## Setting the strain along [11-20] under uniaxial stress so that MgSn2Pb3Se6 (P3m1) has the required volume per atom

Find the strain along [11-20] under uniaxial stress that brings the volume per atom of MgSn2Pb3Se6 (P3m1) to 27.244 Å³ within 0.020 Å³. Calculations use r2SCAN in VASP 6.6.1. Calculations can only be run at the following settings: -2, -1, 0, +1 and +2 %.

At +1 % the result is 27.355 Å³. The value so far is too high. Since stretching a crystal usually gives it more volume, the next setting to try is 0 %, which gives 27.250 Å³. That lies within the tolerance, and the search is complete after two runs.